This search looked for the biaxial strain in the (001) plane that gave GeO2 (P4_12_12) a volume per atom of 16.62 Å³, within 0.04 Å³. The volume per atom was calculated with MACE-MPA-0, using MACE 0.3.16. Calculations could be done only for the settings -1, 0, +1 and +2 %, and no values between or beyond these were available.

I started at 0 %, which gave 16.10 Å³.

At this point the value was too low. From physics, stretching a crystal usually gives it more volume. Following this, +2 % was run next and gave 16.63 Å³.

This result was close enough to the target of 16.62 Å³, and the search was stopped after two runs.